To find the biaxial strain in the (0001) plane at which the in-plane stress of SrHgO2 (R-3m) comes to 0.661 GPa within 0.100 GPa, we ran r2SCAN calculations in GPAW. Calculations could be set up at -1.5, -0.75, +0.75 and +1.5 % and at no other settings.

Starting at −0.75 %, we obtained −0.669 GPa.

Because more stretching needs more tensile stress and the last result was too low, the next setting followed directly: +0.75 %. Its run gave 0.640 GPa.

The value was within the tolerance, so we stopped after two runs.